Searching crystals that contain iron for a chosen net spin moment per atom

The task is to find a crystal with a net spin moment per atom of 1.432 μB, within 0.100 μB. There are 14 crystals that contain iron to choose from. We calculate them one by one with r2SCAN in VASP. The structures used here come from an earlier relaxation with PBE.

The table shows the density of states near the Fermi level for each candidate. These values come from earlier calculations.

```
candidate    structure  DOS within 0.2 eV of the Fermi level (states/eV per atom)
FeNiO3             R32                                                      0.557
Mn2Fe3            Immm                                                      0.907
KFeSe2            C2/c                                                      0.308
FeCoNiPt          Pmmm                                                      0.502
MnFeBi2O6           R3                                                      0.358
SrFeNO2         P4/mmm                                                      0.432
VFe2Si         Heusler                                                      0.741
Fe7Co            Im-3m                                                      0.657
Fe2RuBiO6           R3                                                      0.491
FeCoNi2           P4mm                                                      0.726
FeNiAuPt          Pmmm                                                      0.651
Sc2MnFeO6        Fm-3m                                                      0.309
FeNi2Ir           Pmm2                                                      0.678
Mn2Fe3Ni4Pd       P4mm                                                      0.648
```

We choose the next candidate with a rule from earlier results. For crystals that contain iron, the net spin moment per atom is mostly larger when the density of states near the Fermi level is higher. First we calculate FeNi2Ir. Its net spin moment per atom is 1.294 μB. This lies below the target. So we move to a higher density of states near the Fermi level. FeCoNi2 has 0.726 states/eV per atom and gives 1.522 μB. It is within the tolerance, so the search ends with this crystal.